This brief searches 11 films with (010) faces for one whose electron affinity is 3.449 eV, to within 0.070 eV. Each candidate is calculated in turn with r2SCAN+D3(BJ), using the unnamed plane-wave code. The band gap of each candidate is known from earlier calculations and is listed below.

<table>
<tr><th>candidate</th><th>crystal structure</th><th>film</th><th>band gap (eV)</th></tr>
<tr><td>YTaO4(010)</td><td>P2/c</td><td>16.6 Å</td><td>4.7</td></tr>
<tr><td>Zn2SiO4(010)</td><td>Pbam</td><td>4.7 Å</td><td>2.2</td></tr>
<tr><td>Si6As2N4O3(010)</td><td>–</td><td>8 Å, As at the surface</td><td>1.3</td></tr>
<tr><td>SrAgBiSe3(010)</td><td>P2_1/m</td><td>4.2 Å</td><td>1.9</td></tr>
<tr><td>Al2GaAsP2(010)</td><td>Imm2</td><td>9.8 Å</td><td>1.2</td></tr>
<tr><td>AlGa2P3(010)</td><td>Imm2</td><td>11.7 Å</td><td>1.4</td></tr>
<tr><td>GaIn2AsP2(010)</td><td>Cc</td><td>18.5 Å</td><td>1.3</td></tr>
<tr><td>LaSbO4(010)</td><td>Pbcn</td><td>12.9 Å</td><td>3.5</td></tr>
<tr><td>Si6Sb2N4O3(010)</td><td>–</td><td>8 Å, Sb at the surface</td><td>1.7</td></tr>
<tr><td>MgZnO2(010)</td><td>C2/m</td><td>4.5 Å</td><td>0.6</td></tr>
<tr><td>Si2N2O(010)</td><td>–</td><td>8 Å, N at the surface</td><td>3.6</td></tr>
</table>

For films with (010) faces, earlier results suggest that the band gap and the electron affinity tend to move in opposite directions. Candidates with a larger band gap are therefore expected to have a smaller electron affinity.

Calculating GaIn2AsP2(010) first gives an electron affinity of 4.029 eV.

The result lies above the target. The next candidate therefore has a larger band gap: Zn2SiO4(010), at 2.2 eV, which gives 3.071 eV.

Next comes SrAgBiSe3(010), whose band gap of 1.9 eV is closest to the linear estimate of 1.8 eV. Its result is 3.417 eV.

The result is close enough to 3.449 eV, so this crystal is the one the search was looking for.